We want to know at which biaxial strain in the (110) plane the band gap of Y2ScInN4 (I4/mmm) comes to 0.57 eV, allowing 0.02 eV either way. PBE calculations in the unnamed code will tell us. Keep in mind that runs exist for -2, -1, 0, +1 and +2 % only.

The calculation at 0 % comes out at 0.49 eV. Too low so far. Since one run says nothing about the direction, we add a run at +2 %. It gives 0.15 eV. Going this way made things worse. On the other side, at -1 %, the result is 0.58 eV. The result is within the tolerance, and the search is finished after three runs.